The task is to find, among 12 crystals that contain aluminium, one with a formation energy of -3.261 eV/atom, to within 0.100 eV/atom. Each candidate is calculated separately with PBEsol in VASP. Previous calculations provide the volume per atom of each candidate. They are listed in the table below.

```
candidate    structure  volume per atom (Å³)
AlIn2B2Sb5      C222_1                26.135
Al2Ga2SbAs3       P3m1                24.242
ZrHf5Al2N2          Cm                16.448
YAl3O6              R3                 9.608
Al3GaP2N2           Pm                14.867
ScTaNbAlO8          Cm                12.722
Nb3AlC2       P6_3/mmc                13.190
AlGePbH           P3m1                18.317
AlFe2Rh         P4/mmm                12.231
Al3BP4           P-43m                17.999
HfAlN           Pmn2_1                12.972
Sc3AlGaBN6          Cm                11.460
```

Earlier data on crystals that contain aluminium show a tendency that helps here. Those with a larger volume per atom mostly also have a higher formation energy, and the next candidate is chosen accordingly. We begin with ZrHf5Al2N2. Its formation energy comes out as -1.063 eV/atom. Because this is too high, we try YAl3O6, which has a smaller volume per atom (9.608 Å³), and obtain -3.211 eV/atom. With this result the search is complete, and this is the crystal that was looked for.